Goal of this workflow: a volume per atom of 10.790 Å³ (within 0.020 Å³) for ScAlInN3 (P3m1), reached by adjusting the biaxial strain in the (0001) plane. Each run is a PET-OMAD-S calculation in UPET 0.3.1. You can choose from -1, -0.5, 0, +0.5 and +1 %. Other settings cannot be run.

We start at 0 % and get 10.658 Å³.

The result so far is too low. Since stretching a crystal usually gives it more volume, the next run moves to +1 %, which gives 10.821 Å³.

The results at 0 % and +1 % lie on either side of the target. A run at +0.5 %, between them, gives 10.739 Å³.

Neither +0.5 % nor +1 % gives a result within the tolerance, although the target 10.790 Å³ lies between them and no setting sits in between. We report +1 % as the closest, with 10.821 Å³. Drawing a straight line between the two results suggests the target would be reached near +0.81 %.

Every run so far appears in the table below, in the order in which it was made.

| strain (%) | volume per atom (Å³) |
|---|---|
| 0 | 10.658 |
| 1 | 10.821 |
| 0.5 | 10.739 |